The volume per atom of Si (diamond) should come to 19.369 Å³, within 0.050 Å³. The question is which biaxial strain in the (001) plane achieves this, and EDIP calculations in LAMMPS settle it. Runs were possible at a fixed set of values, namely -3.6, -2.4, -1.2 and 0 %.

We start at -3.6 %. The result is 19.089 Å³. The result is too low. Basic physics says that stretching a crystal usually gives it more volume. This makes -1.2 % the sensible next setting. It returns 19.713 Å³. A straight line through the last two runs reaches the target at about -2.5 %. The nearest available setting is -2.4 %, which gives 19.401 Å³. This meets the target closely enough, and the search ends.

For reference, the following table collects each run from the text in its original order.

<table>
<tr><th>strain (%)</th><th>volume per atom (Å³)</th></tr>
<tr><td>-3.6</td><td>19.089</td></tr>
<tr><td>-1.2</td><td>19.713</td></tr>
<tr><td>-2.4</td><td>19.401</td></tr>
</table>